Let us find the biaxial strain in the (010) plane at which CdHgTeSe (Pmm2) reaches a density of 6.90 g/cm³, to within 0.01 g/cm³. We try settings one at a time, calculating each with LAMMPS at the Stillinger-Weber level. The available settings are limited to 0, +1, +2 and +3 %.

Our first try is at 0 %, and it comes out at 7.01 g/cm³.

The current value is too high, and stretching a crystal usually lowers its density. Both together point to +1 % as the next setting. Running it gives 6.93 g/cm³.

Since the last change went the right way but not far enough, the next setting is +2 %. It gives 6.86 g/cm³.

No setting meets the target. The neighbouring settings +1 % and +2 % give results on either side of 6.90 g/cm³, yet both miss the tolerance. Of the two, +1 % comes closest with 6.93 g/cm³. Drawing a straight line between them, we would expect the target at about +1.4 %.